Finding the biaxial strain in the (001) plane that gives V2CoNiSi2 (P-4m2) a specified mean nearest-neighbour distance

For V2CoNiSi2 (P-4m2), the biaxial strain in the (001) plane is sought at which the mean nearest-neighbour distance equals 2.330 Å within a tolerance of 0.001 Å. The calculations are done with PBEsol in GPAW. The settings for which runs can be made are limited to -1, -0.5, 0, +0.5 and +1 %. Values between or beyond these cannot be calculated.

The search begins at 0 %, where the result is 2.321 Å. The result so far is too low, and since stretching a crystal usually moves its atoms apart, the setting +0.5 % is the appropriate next step. It gives 2.325 Å.

The straight line through the two most recent results meets the target at roughly +1.12 %. At +1 %, the nearest setting available, the result is 2.330 Å. This result is acceptable within the tolerance, which ends the search.

A complete list of the runs, given in the order in which they were performed, is provided in the table below.

| strain (%) | mean nearest-neighbour distance (Å) |
|---|---|
| 0 | 2.321 |
| 0.5 | 2.325 |
| 1 | 2.330 |